### Finding a match for a given maximum zone-centre phonon frequency without LO shift in crystals that contain tin

Search among 11 crystals that contain tin for a maximum zone-centre phonon frequency without LO shift of 287.12 cm⁻¹, tolerance 20.00 cm⁻¹. Method: PET-MAD-S 1.6+D3(BJ) in UPET 0.3.1, one candidate per run.

The mean atomic mass of each candidate is already known:

```
candidate	mean atomic mass (u)
CsRbSnF6 (P3m1)	50
Sn4Se3S5 (P3m1)	73
SnSe2 (CdI2 type)	92
PtSnSe2S2 (C2/m)	89
SnO2 (rutile)	50
Mg2GeSnN4 (Pc)	37
Mg2SnBr6 (C2/m)	72
SiSnC2 (R3m)	43
ZnSnSe2 (R3m)	86
TiSnS4 (P3m1)	49
Hf2TiSnS8 (Cm)	65
```

Earlier results for crystals that contain tin show that a higher mean atomic mass mostly goes with a lower maximum zone-centre phonon frequency without LO shift. This guides the choice.

1. Run 1 is TiSnS4. The maximum zone-centre phonon frequency without LO shift comes out at 386.36 cm⁻¹.
2. Too high. We choose Hf2TiSnS8, with a higher mean atomic mass of 65 u. It gives 356.21 cm⁻¹.
3. Too high. Next is a crystal with a higher mean atomic mass: Mg2SnBr6, at 72 u. It gives 282.96 cm⁻¹.

Mg2SnBr6 meets the target with 282.96 cm⁻¹. The search took three runs.